The aim is to find the thickness of a film with (110) faces at which ZnSe (zinc blende) attains a minimum direct gap of 1.792 eV, to within 0.020 eV. Calculations with PBEsol in GPAW provide the answer. Runs are available at 6, 10, 13.9 and 17.9 Å and at no other settings.

Starting at 17.9 Å, we find 1.565 eV. The initial run, at the extreme setting, undershoots. Since nothing lies further out, the search continues inward with 13.9 Å, which returns 1.653 eV. The direction is right, but the step falls short. At 10 Å, further along, we obtain 1.788 eV. With this result inside the tolerance, the search concludes.

The runs discussed above appear in order in the following table.

| thickness (Å) | minimum direct gap (eV) |
|---|---|
| 17.9 | 1.565 |
| 13.9 | 1.653 |
| 10 | 1.788 |